# Finding the strain along [0001] under uniaxial stress at which MgFeO3 (R-3) reaches a target uniaxial stress

The question here is the strain along [0001] under uniaxial stress at which the uniaxial stress of MgFeO3 (R-3) comes to 4.12 GPa, within 0.40 GPa. It is answered by calculations with PBEsol in VASP 6.6.1. Calculations can be done at -2, -1, +1 and +2 % and at no other setting.

Starting at -1 %, the result is -2.18 GPa.

It is known that more stretching needs more tensile stress. With the current value too low, the search continues at +1 %, which yields 2.10 GPa.

The last two runs, joined by a straight line, point to about +1.9 %. At +2 %, the nearest setting available, the result is 4.21 GPa.

The search ends here, after three runs: +2 % gives 4.21 GPa, close enough to 4.12 GPa.

The table below lists every run described above, in the order in which it was made.

```
strain (%)  uniaxial stress (GPa)
-1                          -2.18
1                            2.10
2                            4.21
```